**Crystals that contain nitrogen screened for a target band gap**

There are 15 crystals that contain nitrogen to choose from. We look for one with a band gap of 2.2 eV, within 0.1 eV. The band gap is calculated with revPBE+D3 in GPAW, one candidate at a time. The atomic positions and cells had already been relaxed with PBE. For all candidates, the mean atomic mass is known in advance. It is listed below.

| candidate | structure | mean atomic mass (u) |
|---|---|---|
| Ga4AsP2N | Pm | 54 |
| Si2GeN4 | spinel | 26 |
| Al2Ga3In3N8 | P3m1 | 45 |
| Al2GaInN4 | Pm | 37 |
| InBSbN | R3m | 65 |
| Ga4AsN3 | Pmm2 | 49 |
| AlInSbN | R3m | 69 |
| Si3N4 | Fd-3m | 20 |
| Si3N4 | P6_3/m | 20 |
| Ge3N4 | Fd-3m | 39 |
| Si2GeN4 | Pm | 26 |
| AlGaAsN | Pmm2 | 46 |
| Al2Ga3InN6 | P-4m2 | 38 |
| Si3Ge3N8 | R-3m | 30 |
| GaInSbN | R3m | 80 |

Earlier results for crystals that contain nitrogen show a trend. Those with a higher mean atomic mass mostly have a smaller band gap. We use this to choose the next candidate.

First comes Ga4AsN3. The calculated band gap is 0.0 eV. The last result is too low. We therefore try Si2GeN4 (Pm), whose mean atomic mass of 26 u is lower. This gives 3.6 eV. Draw a straight line through the last two points. It meets the target at a mean atomic mass of about 35 u. We take Al2GaInN4, with 37 u, which gives 1.6 eV. We are below the target. Next is Si3Ge3N8, with a lower mean atomic mass of 30 u. Its result is 2.6 eV. The search ends here without a match. Based on the results so far and the rule that guided the search, the wanted crystal should have a mean atomic mass between 30 u and 37 u. None of the untried candidates has a mean atomic mass in that range. The closest result was that of Si3Ge3N8, with 2.6 eV. The search took four runs in total.